The target is a minimum direct gap of 5.506 eV (within 0.004 eV) for SiO2 (P4_12_12). Calculations with PBEsol in GPAW 26.7.0 locate the required shear strain between [001] and [110]. The accessible settings are limited to 0, +1.5, +3 and +4.5 %.

We start at +1.5 % and obtain 5.577 eV. This is too high, and one run does not indicate the direction, so a second run at +3 % follows. It gives 5.551 eV. The linear estimate from the last two runs is about +5.6 %. At +4.5 %, nearest to it, the result is 5.507 eV. This lies within the tolerance of the target, so the search ends after three runs.